The task is to find, among 12 crystals of space group R3m, one whose density is 3.21 g/cm³ to within 0.10 g/cm³. Each candidate is calculated in turn with r2SCAN+D4 in VASP. We do know one thing in advance: the mean atomic mass of each candidate, listed below.

```
candidate	mean atomic mass (u)
AlGa4As3N2	56
Zn2Cd2Te3Se	102
B12AsP	17
Sb2TeS2	87
InBiTe3	141
NaHO	13
B2SbP	44
Al2AsP	40
GaTe	99
Be4CdSe2S3	40
ZnCd2HgSe2S2	89
BiSbTe2S	124
```

We can use what is known about crystals of space group R3m. In earlier results, those with a higher mean atomic mass mostly had a higher density, and we choose the next candidate accordingly.

We start with BiSbTe2S. Its density is 6.68 g/cm³. That is too high, so we turn to a crystal with a lower mean atomic mass: B12AsP, with 17 u. It gives 3.14 g/cm³. That is within the tolerance, so this crystal is the one we wanted.